# Biaxial strain in the (110) plane as a control parameter for the strain normal to the plane of BeS (zinc blende)

At which biaxial strain in the (110) plane does BeS (zinc blende) reach a strain normal to the plane of 0.82 %, within 0.07 %? We determine this by PBEsol calculations with VASP. Each run must use one of the settings -1.5, -0.75, +0.75 and +1.5 %. Other settings are not available.

At -0.75 %, the first calculation gives 0.38 %. Known from physics: a crystal that is stretched in a plane usually gets thinner across it. With the current value too low, the search moves to -1.5 % and obtains 0.78 %. The result is within the tolerance, which completes the search. In total we made two runs.